**Searching films that contain phosphorus for a given electron affinity**

I have 13 films that contain phosphorus to choose from and want one with an electron affinity of 4.723 eV, within 0.070 eV. The electron affinity is calculated with r2SCAN in VASP, candidate by candidate. For each candidate, the band gap is known from earlier calculations and is given here.

| candidate | crystal structure | film | band gap (eV) |
|---|---|---|---|
| In2AsP(11-20) | R3m | 4.2 Å | 1.98 |
| AlGa3PN3(010) | Cm | 6.7 Å | 2.02 |
| OsP2(010) | Pnnm | 14.7 Å | 0.76 |
| Al4GaP5(100) | Imm2 | 5.8 Å | 0.70 |
| Al2GaInSb2P2(010) | Cm | 8.3 Å | 1.19 |
| Ga3Sb2P(010) | Imm2 | 6.2 Å | 0.31 |
| In3As2P(100) | I-4m2 | 6.4 Å | 0.75 |
| Ga2PN(11-20) | P3m1 | 3.5 Å | 2.62 |
| MgGeP2(010) | Pna2_1 | 4.1 Å | 1.80 |
| Al4PN3(11-20) | P3m1 | 4.9 Å | 1.87 |
| YPO4(110) | I4_1/amd | 7.3 Å | 5.30 |
| GaP(110) | zinc blende | 7.7 Å | 1.50 |
| AlSiP3(001) | Pnma | 12.1 Å | 0.66 |

Earlier results on films that contain phosphorus link a larger band gap to a smaller electron affinity in most cases, and I rely on that when picking candidates.

1. For YPO4(110), the first crystal I calculate, the result is 2.333 eV.
2. Too low, so the next candidate should have a smaller band gap. I pick GaP(110), with 1.50 eV, which gives 4.107 eV.
3. To bring the value up, I go to a crystal with a smaller band gap: AlSiP3(001) (0.66 eV). It gives 4.672 eV.

That matches the target of 4.723 eV, and I stop after three runs.